The question is at which biaxial strain in the (001) plane the band gap of InP (zinc blende) reaches 0.302 eV, within 0.010 eV. I answered it with PBEsol calculations in VASP 6.6.1. For this I'm restricted to runs at -1.2, 0, +1.2 and +2.4 %.

My first run was at 0 %, which gives 0.566 eV.
The value is above the target, and with a single point I can't tell the direction, so I tried +1.2 % next, which gives 0.429 eV.
From a linear estimate on the last two runs, the target should be at about +2.3 %. I went with +2.4 %, the nearest option, and it gives 0.301 eV.
This is close enough to 0.302 eV, so no further runs were needed.